Searching crystals of space group P4_2/mmc for a chosen volume per atom

We search 15 crystals of space group P4_2/mmc for a volume per atom of 17.2 Å³, within 0.7 Å³. Candidates are calculated one by one with PBEsol in VASP. The mean atomic mass is already known for each candidate.

| candidate | mean atomic mass (u) |
|---|---|
| AgO | 62 |
| BaSrZrPbO6 | 62 |
| SrAgAs | 90 |
| HfCoNiSi2 | 70 |
| HoPtBi | 190 |
| NiSe | 69 |
| PdSe | 93 |
| LuPtBi | 193 |
| MnPtSb | 124 |
| CsRbSCl6 | 51 |
| KPbAs | 107 |
| AgSnAs | 101 |
| CuS | 48 |
| CuO | 40 |
| CuSe | 71 |

A guide for crystals of space group P4_2/mmc: when the mean atomic mass is higher, the volume per atom is mostly larger. Earlier results show this. We start with LuPtBi, which gives 24.6 Å³. The value is too high. Next comes MnPtSb, whose mean atomic mass is lower, at 124 u. It gives 19.8 Å³. A linear estimate from the last two points gives a mean atomic mass of about 87 u. Of those left, SrAgAs comes nearest, with 90 u. It gives 30.9 Å³. The rule of thumb failed for SrAgAs. Its result is further from the target, so mean atomic mass is not the whole story. The search continues. We need to come down, so we choose CuO, whose mean atomic mass is lower, at 40 u. This gives 10.7 Å³. Assuming a straight line through the last two results, the target lies at a mean atomic mass of about 56 u. We pick CsRbSCl6, whose mean atomic mass of 51 u is closest, and get 27.8 Å³. With a straight line through the last two results, we expect the target near a mean atomic mass of 44 u. We take CuS (48 u) and get 17.5 Å³. That matches the target of 17.2 Å³. The search ends here.